The task is to bring the lattice parameter a of CrGaFeCu (P4mm) to 2.876 Å, within 0.004 Å, by changing the pressure. Each run is a PBE calculation in VASP. The available settings are 0, 4, 8, 12 and 16 GPa. Runs at any other setting are not possible.

The first run, at 0 GPa, gives 2.922 Å. The last run gives a value that is too high. The next setting follows from the fact that pressure usually shortens the lattice parameters. It is 8 GPa, and it gives 2.877 Å. The value matches 2.876 Å within the tolerance, and no further run is needed.